Among 9 crystals of space group Pa-3, one with a density of 7.6 g/cm³, within 0.2 g/cm³, was sought by calculating candidates in sequence with UPET 0.3.1 and PET-MAD-S 1.6.

The mean atomic mass of each candidate is already known and is listed below.

```json
[
  {"candidate": "IrTe2", "mean atomic mass (u)": 149.14},
  {"candidate": "RuSe2", "mean atomic mass (u)": 86.34},
  {"candidate": "RuS2", "mean atomic mass (u)": 55.06},
  {"candidate": "MgO2", "mean atomic mass (u)": 18.77},
  {"candidate": "CoSe2", "mean atomic mass (u)": 72.29},
  {"candidate": "NiP2", "mean atomic mass (u)": 40.21},
  {"candidate": "BaO2", "mean atomic mass (u)": 56.44},
  {"candidate": "PtTe2", "mean atomic mass (u)": 150.09},
  {"candidate": "WAs2", "mean atomic mass (u)": 111.23}
]
```

For crystals of space group Pa-3, earlier results indicate that the density is mostly higher where the mean atomic mass is higher. I chose the candidates accordingly. A first calculation for PtTe2 gave 10.0 g/cm³. With the result too high, a lower mean atomic mass was called for, and WAs2 (111.23 u) came next, giving 9.3 g/cm³. To bring the value down, I chose RuSe2, whose mean atomic mass is lower at 86.34 u. Its result was 8.0 g/cm³. From the last two results, a linear estimate pointed to a mean atomic mass of about 78.68 u. Among the remaining candidates, CoSe2 was closest, with 72.29 u, and its result was 7.3 g/cm³. The search ended without a match. From the results so far and the rule that guided the search, the wanted crystal should have a mean atomic mass between 72.29 u and 86.34 u, yet none of the untried candidates falls in that range. The closest result was that of CoSe2, at 7.3 g/cm³.